Which of 11 crystals that contain carbon has a formation energy of -0.60 eV/atom, within 0.06 eV/atom? Candidates are calculated one at a time with PBE in CP2K 2026.2. From earlier runs, the volume per atom of each candidate is as follows.

```
candidate  structure  volume per atom (Å³)
HfTa2C3         Immm                  11.4
GeSn2C        P6_3mc                  23.2
HfWCN           P3m1                  11.2
ZrHfC2        P4/mmm                  12.8
Ta2V2CN3        C2/m                   9.8
Nb2CN           Imm2                  11.4
ZrHf3C4         R-3m                  12.7
SiSnC2         I-42d                  13.2
Ti4CN3         Pm-3m                   9.7
Ta3VC4          C2/m                  10.6
ZrMoC2          R-3m                  11.6
```

Within crystals that contain carbon, earlier results mostly pair a larger volume per atom with a higher formation energy. The selection follows this.

Starting with ZrMoC2, the result is -0.47 eV/atom.

With the value too high, Ta3VC4 comes next for its smaller volume per atom of 10.6 Å³, and it gives -0.64 eV/atom.

That meets the target: Ta3VC4 comes out at -0.64 eV/atom. Total: two runs.